Strain along [100] under uniaxial stress needed for a given minimum direct gap in Sr2HfTiO6 (Amm2)

This entry records a search for the strain along [100] under uniaxial stress at which Sr2HfTiO6 (Amm2) attains a minimum direct gap of 2.997 eV to within 0.020 eV, using LDA+U in SIESTA. All structures were first relaxed with r2SCAN, and the properties were then calculated on those geometries. For this question the available runs cover -2.4, -1.2, 0, +1.2 and +2.4 % only.

At −1.2 %, the starting point, the calculation yields 3.291 eV. The result is above what is sought. To learn which way the setting should change, a second calculation is done at +1.2 %, which gives 3.087 eV.

Taking a straight line through the previous two runs, the target falls at about +2.3 %, and the closest setting that can be used, +2.4 %, produces 3.006 eV. The search ends here, since 3.006 eV at +2.4 % is within the tolerance. It took three runs.